Among 10 crystals of space group P4/mmm that contain nitrogen, we searched for one with a minimum direct gap of 1.80 eV, within 0.05 eV, calculating the minimum direct gap with HSE06 in VASP for one candidate at a time. Earlier calculations had provided the volume per atom for every candidate, as summarised in the following table.

| candidate | volume per atom (Å³) |
|---|---|
| SrCa2AsN | 23.11 |
| MgScNO | 10.55 |
| SrCa2SbN | 24.63 |
| YMgNO | 12.56 |
| Mg3BN3 | 10.62 |
| ScAlN2 | 9.99 |
| LaMgNO | 15.21 |
| LuMgNO | 11.98 |
| SrCa2PN | 22.55 |
| Ca2MgPN | 18.63 |

Among crystals of space group P4/mmm that contain nitrogen, a larger volume per atom had mostly gone with a smaller minimum direct gap in earlier results, and this was used to select the next candidate. First, 0.94 eV was obtained for SrCa2SbN. Since the value fell short of the target, the next candidate was chosen with a smaller volume per atom. The calculation for Ca2MgPN (18.63 Å³) yielded 0.33 eV. The result for Ca2MgPN moved away from the target, contrary to the rule of thumb, so the volume per atom did not determine the outcome alone. The search continued. As the result was too low, ScAlN2 followed, with a smaller volume per atom of 9.99 Å³. It gave 1.82 eV. The result met the target of 1.80 eV within the tolerance, and this crystal was taken as the one sought.